The task is to find, among 13 crystals that contain titanium, one with a density of states near the Fermi level of 0.38 states/eV per atom, within 0.02 states/eV per atom. Candidates are calculated one by one with PBEsol in VASP.

Below are the candidates with their volume per atom, taken from earlier calculations.

```
candidate    structure  volume per atom (Å³)
TiTaSi4           Amm2                 14.26
Ti4NbC2N3          R3m                  9.79
Ti4CdP4S        I4/mmm                 18.46
Ti2Ta3          I4/mmm                 17.07
TiMo2      cubic Laves                 16.48
TiAlCoCu          P4mm                 12.65
Ti2NbN3          P-3m1                  9.71
Ti4AlCdC2        P-6m2                 14.10
TiAl3N4             Pm                 10.91
TiTaGe2           Pmm2                 16.06
Ti2O3             R-3c                 10.20
TiMo6             Fmmm                 15.36
Sc4TiPN4            Cm                 12.12
```

Earlier work on crystals that contain titanium links volume per atom to density of states near the Fermi level. A larger volume per atom mostly comes with a higher density of states near the Fermi level. The choice of candidates follows this. TiTaGe2 is calculated first and gives 0.45 states/eV per atom. Above target. We move to a smaller volume per atom and calculate TiTaSi4, at 14.26 Å³. This gives 0.43 states/eV per atom. By a linear estimate, the target corresponds to a volume per atom of about 9.76 Å³. Among those left, Ti4NbC2N3 (9.79 Å³) is closest. The calculation gives 0.38 states/eV per atom. This is within the tolerance. The search is complete.